At which thickness of a film with (10-10) faces does AlP (wurtzite) reach a minimum direct gap of 2.112 eV, within 0.009 eV? We answer that by running PBE calculations in CP2K. The geometries come from an earlier relaxation with r2SCAN. The runs are limited to 6.7, 10, 13.4 and 16.7 Å, with nothing in between.

We start at 6.7 Å and get 2.379 eV. Too high on the first try, and that was at the end of the range, so there is nothing further in that direction. We go to 13.4 Å, which comes out at 2.093 eV. The results at 6.7 Å and 13.4 Å straddle the target, so we go to 10 Å, between the two, and get 2.116 eV. This is close enough to 2.112 eV, within the tolerance, so the search is done after three runs.